The target is a mean nearest-neighbour distance of 2.451 Å, within 0.040 Å. There are 15 crystals of space group P4/mmm to choose from. Candidates are calculated one by one, using PBEsol in Quantum ESPRESSO 7.5. No calculation is needed for the mean atomic mass. It is known for every candidate, as listed.

| candidate | mean atomic mass (u) |
|---|---|
| Hg2TeS | 140 |
| HgZnTe2 | 130 |
| HfVB2 | 63 |
| LaInN2 | 70 |
| SnPbSe2 | 121 |
| Ni4CuAgSn2 | 80 |
| Ba2TiMoO6 | 51 |
| RbLiMgF4 | 28 |
| NbFePb2O6 | 66 |
| TiAl2PbO6 | 41 |
| TaRuPb2O6 | 79 |
| MgPbF4 | 51 |
| WS2O | 66 |
| TiNb2Al | 65 |
| ZrAl2PbO6 | 45 |

Among crystals of space group P4/mmm, a higher mean atomic mass mostly goes with a larger mean nearest-neighbour distance. Earlier results show this. We use it to pick the next candidate. The first candidate is TiAl2PbO6. Its mean nearest-neighbour distance comes out at 1.968 Å. Too low. The next candidate needs a higher mean atomic mass. That is Ni4CuAgSn2, at 80 u. Its result is 2.572 Å. Draw a straight line through the last two results. It reaches the target near a mean atomic mass of 72 u. The closest remaining candidate is LaInN2, with 70 u. Its result is 2.463 Å. This is the crystal we were looking for.